Target: a uniaxial stress of −1.429 GPa for Zr3TaAl2C2 (P3m1), within 0.300 GPa. Setting varied: strain along [0001] under uniaxial stress. Each run is calculated with r2SCAN in VASP 6.6.1. Runs are available only at the following settings: -1.5, -0.75, +0.75 and +1.5 %.

At +0.75 %, the first run yields 1.491 GPa.
It is known that more stretching needs more tensile stress. As the value so far is too high, −1.5 % is the appropriate next setting. It yields −3.133 GPa.
The last two runs define a straight line that meets the target at about −0.67 %. The nearest possible setting, −0.75 %, yields −1.533 GPa.
With this result inside the tolerance, the workflow finishes after three runs.